Which of the crystals that contain strontium has the wanted formation energy?

Consider 11 crystals that contain strontium. Using PBE in CP2K, we calculate the formation energy candidate by candidate until one reaches −2.49 eV/atom within 0.10 eV/atom.

The volume per atom of every candidate is already known from earlier calculations, and the values are collected in the following table.

```
candidate	volume per atom (Å³)
SrTi2PbO6 (Amm2)	12.7
SrTe2 (Pa-3)	41.3
BaSrRu2O6 (Amm2)	13.1
Sr2NbBiO6 (Pmm2)	17.8
Sr2HfPbO6 (Fm-3m)	15.0
BaSrRuPbO6 (I-4)	15.4
BaSrZrTiO6 (F-43m)	13.8
Sr2ZnS3 (Pnma)	24.3
KSrIn3P4 (P-43m)	30.9
SrZrO3 (P4mm)	14.8
SrSnS3 (R3m)	25.1
```

To guide the choice, we use what earlier results for crystals that contain strontium show, namely that a larger volume per atom usually comes with a higher formation energy.

The search opens with SrZrO3, whose formation energy is −3.25 eV/atom. This is too low, so we turn to a crystal with a larger volume per atom: Sr2ZnS3, whose volume per atom is 24.3 Å³. It gives −1.70 eV/atom. A straight line through the last two results puts the target at a volume per atom of about 19.5 Å³. Of the candidates left, Sr2NbBiO6 comes nearest with 17.8 Å³, and it gives −2.34 eV/atom. The straight line through the two latest results meets the target at a volume per atom of about 16.3 Å³. Among the remaining crystals BaSrRuPbO6, with 15.4 Å³, is closest, and its result is −1.73 eV/atom. The result for BaSrRuPbO6 moved away from the target, against the rule of thumb, so the volume per atom is not all that counts. We continue the search. We are above the target and therefore move to a smaller volume per atom. For Sr2HfPbO6, at 15.0 Å³, we find −2.50 eV/atom. With this result the search ends, since the crystal matches the target of −2.49 eV/atom.